### Finding a crystal with the wanted formation energy among crystals of space group P2/c

We look for a crystal with a formation energy of -2.957 eV/atom, give or take 0.030 eV/atom, among 13 crystals of space group P2/c. The formation energy is computed for one candidate after another, with PBE+U in VASP.

The table below lists the volume per atom for each candidate, taken from earlier calculations.

| candidate | volume per atom (Å³) |
|---|---|
| K2V2OF10 | 16.68 |
| CsV2FeO7 | 14.20 |
| YVW2O8 | 12.45 |
| RbV2CrO7 | 13.35 |
| MnWO4 | 12.19 |
| NaFeW2O8 | 12.35 |
| CsTiV2O7 | 14.31 |
| Cs2VFeF8 | 17.54 |
| K2VNiF8 | 15.10 |
| VAlW2O8 | 10.92 |
| CsV2InO7 | 15.12 |
| Li2VTlO4 | 11.12 |
| RbV2MnO7 | 13.49 |

Among crystals of space group P2/c, a larger volume per atom has mostly gone with a lower formation energy in earlier results. We use that to guide the choice.

The search begins with MnWO4. Its formation energy is -2.230 eV/atom.

The result is too high, so the next volume per atom should be larger. K2V2OF10 has 16.68 Å³. It gives -2.959 eV/atom.

That fits the target of -2.957 eV/atom, so this crystal is the answer.